Tuning the formation energy of Mg2Zn3O5 (Imm2) by varying the share of Zn replaced by Cd

For Mg2Zn3O5 (Imm2), find the share of Zn replaced by Cd that gives a formation energy of -1.75 eV/atom, within 0.01 eV/atom. Method SevenNet-0, program SevenNet. Settings other than 0, 33.3, 66.7 and 100 % cannot be run.

At 33.3 % the result is -1.84 eV/atom. Below target, direction unknown. Second run at 100 %: -1.67 eV/atom. A straight line through the last two runs reaches the target near 69 %. The nearest available setting is 66.7 %, which gives -1.75 eV/atom. This lies within tolerance. No further runs are needed.

The table lists each run in sequence.

| share replaced (%) | formation energy (eV/atom) |
|---|---|
| 33.3 | -1.84 |
| 100 | -1.67 |
| 66.7 | -1.75 |